At what biaxial strain in the (0001) plane does AlGa2As3 (P3m1) reach a band gap of 0.37 eV, to within 0.02 eV? Calculations with PBEsol+D3(BJ) in GPAW 26.7.0 answer this. The geometries used here come from an earlier relaxation with PBEsol. Only the settings -1.2, 0, +1.2 and +2.4 % are available for runs.

Starting at 0 %, the result is 0.66 eV. The value is too high, but one run alone does not tell us which way to move. A second run at -1.2 % gives 0.77 eV. Drawing a straight line through the last two results puts the target at roughly +3.2 %. We therefore run at +2.4 %, the closest setting available, and get 0.36 eV. This meets the target of 0.37 eV within the tolerance, so no further runs are needed.

All of the runs above are collected in the following table, in the order in which they were made.

| strain (%) | band gap (eV) |
|---|---|
| 0 | 0.66 |
| -1.2 | 0.77 |
| 2.4 | 0.36 |